The aim is to find, among 14 crystals of space group Fmm2, a crystal with a maximum zone-centre phonon frequency without LO shift of 505.3 cm⁻¹, allowing 20.0 cm⁻¹. Calculations with SevenNet-l3i5 in SevenNet 0.13.0 are done for one candidate after another.

Each candidate's mean atomic mass, known beforehand, appears in the table below.

```
candidate       mean atomic mass (u)
ZnAg2GeSe2S2                    72.0
K2Sr8Si3S5                      56.9
Au12Pb3Sb                      194.2
TiVMn2B2                        38.4
FeCo3B2                         42.4
FeNi3B2                         42.3
Al3CoCu2                        44.5
CdCu2SiSe2S2                    61.2
W3Si5Ge                         85.0
ZnAu2GeSe2S2                    94.3
FePd3B2                         66.1
Si3Ge                           39.2
Si3CO8                          18.7
Li2In2Sn2Sb3As                  92.1
```

Within crystals of space group Fmm2, earlier results link a higher mean atomic mass to a lower maximum zone-centre phonon frequency without LO shift in most cases, which offers a guide for the search.

The search starts with Si3CO8, whose maximum zone-centre phonon frequency without LO shift is found to be 1304.8 cm⁻¹.

Being above the target, this result leads us to ZnAu2GeSe2S2, which has a higher mean atomic mass of 94.3 u. The calculation returns 282.0 cm⁻¹.

Fitting a straight line to the last two results places the target at a mean atomic mass of about 77.8 u. Among those left, ZnAg2GeSe2S2 with 72.0 u comes closest, and the calculation returns 310.5 cm⁻¹.

Since the value is too low, we move to a crystal with a lower mean atomic mass, namely FeNi3B2 at 42.3 u. Its result is 510.7 cm⁻¹.

That crystal meets the target within the tolerance, so the search concludes here, having taken four runs.